We search 11 crystals that contain sulfur for one with a band gap of 2.642 eV, give or take 0.090 eV, running PBEsol in GPAW for one candidate at a time. We take structures that were relaxed beforehand with r2SCAN, not with the method of these calculations.

The table below gives the mean atomic mass, known in advance, for each candidate.

| candidate | structure | mean atomic mass (u) |
|---|---|---|
| FeS2 | Pnnm | 40.0 |
| CaCu2SiSeS3 | Cm | 46.3 |
| Pb3Se2S | C2/m | 135.3 |
| PbS | P4_2/mmc | 119.6 |
| In2Ag2SeS3 | C2 | 77.6 |
| MgZn2S3 | Cc | 41.9 |
| ZnCd5S6 | C2/m | 68.3 |
| Na4Mg2SeS3 | Fmm2 | 31.6 |
| Pb2TeS | P4/mmm | 143.5 |
| AlAgSeS | R3m | 61.5 |
| ZnGa2S4 | I-4 | 47.6 |

Earlier results for crystals that contain sulfur show that those with a higher mean atomic mass mostly have a smaller band gap. This guides the choice of candidates.

1. Starting candidate Pb2TeS. Result: 0.000 eV.
2. Too low. We pick FeS2 with a lower mean atomic mass of 40.0 u and obtain 0.775 eV.
3. Since the value is too low, we try Na4Mg2SeS3, which has a lower mean atomic mass (31.6 u). Result: 2.593 eV.

This is the crystal we want, and the search ends.